Let's find which of 9 crystals that contain silicon reaches a Debye temperature of 411 K, within 6 K. The Debye temperature of each candidate comes from PBEsol in SIESTA, one at a time.

We start with the mean atomic mass, which is known for all of them.

```
candidate           mean atomic mass (u)
SiSb (rock salt)                      75
Ga2SiS (I-42d)                        50
Si2GeO6 (C2)                          25
SiGePb6O2 (P4/mmm)                   138
Mg6SiTe2C (Fm-3m)                     44
Si2Pb (P3m1)                          88
Mg2SiGeP4 (I-4)                       34
SrSi2 (P4_132)                        48
SrSi2 (R-3m)                          48
```

The choice is guided by earlier results for crystals that contain silicon, in which a higher mean atomic mass mostly came with a lower Debye temperature. So we try Si2GeO6 first, and the Debye temperature is 430 K. Since that's too high, we look for a higher mean atomic mass. For Mg2SiGeP4 the mean atomic mass is 34 u, and the result is 406 K. So this crystal is the match, and the search ends after two runs.